# Biaxial strain in the (010) plane required for a given band gap of Si2GeN4 (Cc)

Question: at which biaxial strain in the (010) plane does the band gap of Si2GeN4 (Cc) reach 3.27 eV, within 0.01 eV? Calculations with PBE+D3(BJ) in SIESTA are used to answer it. All calculations start from structures relaxed earlier with PBE. The available settings are restricted to -1, -0.5, 0, +0.5 and +1 %.

Starting point: 0 %, with a result of 3.23 eV. The result falls short of the target, and one run gives no direction. The second run, at +0.5 %, yields 3.16 eV. A straight line through the last two runs reaches the target at about -0.29 %. The nearest available setting is -0.5 %, which gives 3.27 eV. That lies within the tolerance, so no further run is needed. Total: three runs.

All runs are collected in the following table in chronological order.

```json
[
  {"strain (%)": 0, "band gap (eV)": 3.23},
  {"strain (%)": 0.5, "band gap (eV)": 3.16},
  {"strain (%)": -0.5, "band gap (eV)": 3.27}
]
```